Starting from 12 films with (100) faces that contain oxygen, candidates were calculated one by one with r2SCAN in VASP to find one with an electron affinity of 6.236 eV, within 0.100 eV. All crystal structures came from an earlier relaxation with PBEsol.

The table below lists the band gap of the candidates, taken from earlier calculations.

```
candidate,crystal structure,film,band gap (eV)
SnO2(100),P4_2/mnm,4.8 Å,2.237
LaNbSi2O8(100),I-4m2,10.3 Å,2.782
SiGeO4(100),P-42_1m,8.6 Å,3.675
HfSiO4(100),P4/nbm,5.0 Å,5.113
CuBiTeO(100),P4/nmm,8.0 Å,0.238
ZrGeO4(100),I-4m2,7.6 Å,3.361
HfO2(100),Pca2_1,10.4 Å,4.649
SnSiO4(100),Pmn2_1,8.9 Å,0.967
Hf2Ti2SO7(100),–,"8 Å, S at the surface",3.282
Ta2FeO6(100),P4_2/mnm,7.2 Å,0.405
Y2Si3N4O3(100),P-42_1m,11.4 Å,2.021
SrHfO3(100),I4/mcm,11.4 Å,4.465
```

The choice of the next candidate was guided by earlier results for films with (100) faces that contain oxygen: in these, a larger band gap was mostly found together with a smaller electron affinity. The first calculation, for SiGeO4(100), gave an electron affinity of 5.213 eV. The result was below the target, and the next candidate was chosen with a smaller band gap. This was SnO2(100) (2.237 eV), which gave 6.174 eV. This crystal met the target of 6.236 eV and was therefore the one sought.